We have 15 crystals of four elements and want one whose formation energy is −2.518 eV/atom, plus or minus 0.100 eV/atom. One candidate at a time, we calculate it with PBEsol in the unnamed code.

We can start from what earlier calculations tell us, namely the mean nearest-neighbour distance of each candidate:

| candidate | mean nearest-neighbour distance (Å) |
|---|---|
| AlIn4Sb3As2 (R3m) | 2.68 |
| Zn2Cd2SeS3 (P3m1) | 2.40 |
| LaZrNO2 (Pmma) | 2.14 |
| Ga2In2SbAs3 (R3m) | 2.54 |
| Cd2Pb2TeS3 (R3m) | 2.68 |
| NaNbSO2 (P4/mmm) | 2.22 |
| HfTi3Al2C2 (P3m1) | 2.31 |
| Sc2Ga2InN5 (C2/m) | 2.16 |
| CoNiRuGe6 (C2/m) | 2.44 |
| Ca2ScBiO6 (R-3) | 2.13 |
| LaLuIn2O6 (R32) | 2.15 |
| Sc2SiSnO7 (Cm) | 1.82 |
| LaAl2BiO6 (R32) | 2.01 |
| Sr2InSbS6 (Pmm2) | 2.55 |
| HfTi2TaN4 (I-4m2) | 2.14 |

We can lean on what is known for crystals of four elements. There, those with a larger mean nearest-neighbour distance have mostly shown a higher formation energy, and this guides the choice. For the first run we take Ga2In2SbAs3 and get −0.157 eV/atom. Since that's too high, we look for a smaller mean nearest-neighbour distance. For LaAl2BiO6 the mean nearest-neighbour distance is 2.01 Å, and the result is −2.775 eV/atom. A linear estimate from the last two results points to a mean nearest-neighbour distance of roughly 2.06 Å. So we take Ca2ScBiO6, whose mean nearest-neighbour distance is 2.13 Å, and get −2.501 eV/atom. That meets the target of −2.518 eV/atom within the tolerance, so this crystal is the answer. The search took three runs.